Calculations with LDA in SIESTA, carried out for one candidate at a time, are used to find which of 15 crystals of space group R3m has a maximum zone-centre phonon frequency without LO shift of 644.9 cm⁻¹ within 30.0 cm⁻¹.

Each candidate's bulk modulus has been determined in earlier calculations. The values are as follows.

| candidate | bulk modulus (GPa) |
|---|---|
| Al2PN | 117.10 |
| Zn2TeSe | 61.14 |
| MgZnSe2 | 63.19 |
| ZnSiN2 | 199.83 |
| Na2Li2TeSe | 28.67 |
| Al2AsP | 79.77 |
| ZnGeN2 | 171.78 |
| AlBAsN | 156.37 |
| Zn2AsI | 40.19 |
| Mg2SbBr | 24.34 |
| Mg2PBr | 33.43 |
| BN | 151.86 |
| Mg2AsBr | 30.23 |
| Si6SnPb | 73.11 |
| BiSbSe3 | 51.18 |

For crystals of space group R3m, previous results show a higher maximum zone-centre phonon frequency without LO shift in most cases where the bulk modulus is higher. This relation directs the search.

The search begins with BiSbSe3, whose maximum zone-centre phonon frequency without LO shift comes out as 198.8 cm⁻¹. This is too low, so a crystal with a higher bulk modulus is taken next: Al2PN, whose bulk modulus is 117.10 GPa. It gives 649.3 cm⁻¹. With its result inside the tolerance, this crystal is the one sought, and no further candidates are examined.